To find the share of Mg replaced by Zn at which the band gap of Mg2SeS (I-42d) comes to 2.226 eV within 0.050 eV, we ran LDA calculations in CP2K. Runs were only possible at 0, 25, 50, 75 and 100 %.

We started at 100 %, which gave 1.600 eV.

After the first run at the end of the range gave too low a value, the only settings left were on one side of it. We ran 50 % next. The result was 2.069 eV.

Drawing a straight line through the last two results put the target near 33 %. The closest setting we could use was 25 %. It gave 2.316 eV.

No setting met the target. 25 % and 50 % are neighbours among the available settings and their results bracket 2.226 eV, but neither was within the tolerance. The closest was 25 %, with 2.316 eV. A straight line between the two results reaches the target at about 34 %.